There are 9 crystals that contain phosphorus to choose from. The target is a minimum direct gap of 1.576 eV, with a tolerance of 0.070 eV. The candidates are calculated one after another with r2SCAN in the unnamed plane-wave code.

Each candidate has a known mean atomic mass. These values are given below.

```
candidate,structure,mean atomic mass (u)
ZrHfGa2P4F2,Imm2,57
Cd2Si2AsP3,C2,56
AlGa3AsP3,Cm,50
GaIn4As2P3,I-4m2,77
CuPN2,I-42d,31
BaCdPF,P4/nmm,75
Ba3BPO3,P6_3/mmc,63
MgCdPb2P4,I-4,84
Ga6Sb5P,Pmm2,88
```

The choice of candidate follows earlier results. For crystals that contain phosphorus, the minimum direct gap mostly falls as the mean atomic mass rises.

The first crystal to be calculated is AlGa3AsP3. It gives 1.946 eV. The last result is above the target. So I looked for a higher mean atomic mass. Cd2Si2AsP3 has a mean atomic mass of 56 u and gives 1.532 eV. The target of 1.576 eV is met within the tolerance. The search over crystals took two runs.